The question is which of 12 crystals that contain tin reaches a minimum direct gap of 0.7 eV, within 0.1 eV. I compute the candidates one by one with rev-vdW-DF2 in VASP.

I list below the volume per atom of each candidate, as known from earlier calculations.

```json
[
  {"candidate": "GeSnSb8S14", "structure": "P2/m", "volume per atom (Å³)": 23.89},
  {"candidate": "Mg2CdSn5Se8", "structure": "Pm", "volume per atom (Å³)": 27.72},
  {"candidate": "SnPbF4", "structure": "C222_1", "volume per atom (Å³)": 17.74},
  {"candidate": "Sn2PbO3", "structure": "P2_1/m", "volume per atom (Å³)": 18.83},
  {"candidate": "SnSb2Te2Se2", "structure": "R3m", "volume per atom (Å³)": 29.73},
  {"candidate": "ScTaSn2O6", "structure": "Pmm2", "volume per atom (Å³)": 13.77},
  {"candidate": "SnS2", "structure": "R-3m", "volume per atom (Å³)": 23.03},
  {"candidate": "GeSnS2", "structure": "Pmn2_1", "volume per atom (Å³)": 22.67},
  {"candidate": "Sn2SbS2Cl3", "structure": "Cmc2_1", "volume per atom (Å³)": 28.07},
  {"candidate": "PtSn2Se2S4", "structure": "P-3m1", "volume per atom (Å³)": 22.25},
  {"candidate": "SnPO3", "structure": "C2/m", "volume per atom (Å³)": 16.58},
  {"candidate": "Ge5Sn3Se5S3", "structure": "Pm", "volume per atom (Å³)": 24.02}
]
```

I chose candidates with this in mind: among crystals that contain tin, earlier results show that the minimum direct gap is mostly smaller where the volume per atom is larger.

I start with ScTaSn2O6, whose minimum direct gap comes out at 2.2 eV.

The result is too high. I move to a larger volume per atom and try GeSnS2 (22.67 Å³), which gives 1.1 eV.

A straight line through the last two results puts the target at a volume per atom of about 25.91 Å³. Of the remaining candidates, Mg2CdSn5Se8 comes nearest (27.72 Å³), and it gives 0.7 eV.

This is the crystal I was looking for.